At which thickness of a film with (100) faces does the electron affinity of WO3 (P4/ncc) come to 5.43 eV, within 0.10 eV? Calculations with r2SCAN in the unnamed code are used to answer this. Calculations are available only at the following settings: 5.2, 7.9, 10.5 and 13.1 Å.

A first calculation at 10.5 Å gives 7.13 eV. The value is too high. One run does not indicate the direction, so a second run follows at 7.9 Å, giving 6.46 eV. The last step went in the right direction but not far enough. The next run, further on at 5.2 Å, gives 5.46 eV. This is within the tolerance, and the search was stopped after three runs.